The pressure is sought at which the minimum direct gap of GaInAsP (P3m1) reaches 0.350 eV, within 0.010 eV. This is answered by calculations with r2SCAN+D3(BJ) in GPAW 26.7.0. The crystal structures were relaxed beforehand with PBEsol. This is a different method. Available settings: 0, 1, 2, 3 and 4 GPa. No other settings can be run.

A first run at 0 GPa gives 0.290 eV.

Too low a value was returned by the first run. That run had been made at an extreme setting. For this reason the remaining candidates all lie on one side, and 1 GPa is taken next. The result is 0.354 eV.

With this, the tolerance is met after two runs. No further runs are made.